This entry records a search for the pressure that brings the minimum direct gap of Rb2Se (antifluorite) to 2.67 eV, with a tolerance of 0.03 eV. Each run uses SCAN in GPAW 26.7.0. The settings open to calculation are limited to 0, 1, 2 and 4 GPa.

At 0 GPa, the first calculation gives 2.48 eV.

With the first result too low at an end of the range, only one side of the settings was left to try. Setting 2 GPa came next and yielded 2.80 eV.

A linear estimate from the last two runs puts the target at roughly 1.2 GPa. The closest setting available is 1 GPa, and it gives 2.66 eV.

As this is within the tolerance around the target, the search ends.